# Pressure and the lattice parameter c of CaSn2PbO6 (Pmm2)

Search log for CaSn2PbO6 (Pmm2): which pressure gives a lattice parameter c of 3.99 Å, with a tolerance of 0.01 Å? Each point is a PET-MAD-S 1.6 calculation in UPET. Of all possible settings, only 0, 3, 6 and 12 GPa can be used in a run.

A first run is made at 0 GPa and gives 4.11 Å. Because pressure usually shortens the lattice parameters, a value that is too high means stepping toward 3 GPa. Result: 4.08 Å. Drawing a straight line through the two latest results puts the target at about 12.0 GPa, so 12 GPa is used as the nearest available setting. Result: 4.00 Å. That is within tolerance, so the search stops here.

Runs so far, in chronological order:

```
pressure (GPa)	c (Å)
0	4.11
3	4.08
12	4.00
```